Calculations at the HSE06 level in the unnamed plane-wave code are used here to find at which shear strain between [100] and [001] the minimum direct gap of Ba3ZrTi2O9 (P4/mmm) equals 3.35 eV, within 0.01 eV. The crystal structures used here had been relaxed beforehand with PBEsol. For now, the runs are limited to the settings 0, +1.5, +3 and +4.5 %.

The first run, at +3 %, gives 3.30 eV.

Next comes +1.5 %, because the value is too low and one run alone does not tell which way to go. This gives 3.35 eV.

Here the result falls within the tolerance around the target 3.35 eV, and the search ends.